We seek the share of Mg replaced by Cd for which the calculated mean nearest-neighbour distance of SrMg2BiSb (P3m1) equals 3.0367 Å within 0.0030 Å. All runs use PET-OMat-S in UPET. For this question, the available settings are 0, 25, 50, 75 and 100 % only.

The search starts at 0 %. The result there is 3.0254 Å. An extreme setting was used first, and the value it produced is below the target. Because no setting lies further out, the search proceeds inward to 25 %, which gives 3.0259 Å.

The value moved toward the target without reaching it, so we continue to 50 %. The result is 3.0427 Å. No setting meets the target. The target of 3.0367 Å lies between the results for 25 % and 50 %, which are neighbouring settings, but neither result is within the tolerance. The closest is 50 %, with 3.0427 Å. A straight line between the two results reaches 3.0367 Å at about 41 %.

All runs described above are collected in the following table in the order of execution.

```
share replaced (%)	mean nearest-neighbour distance (Å)
0	3.0254
25	3.0259
50	3.0427
```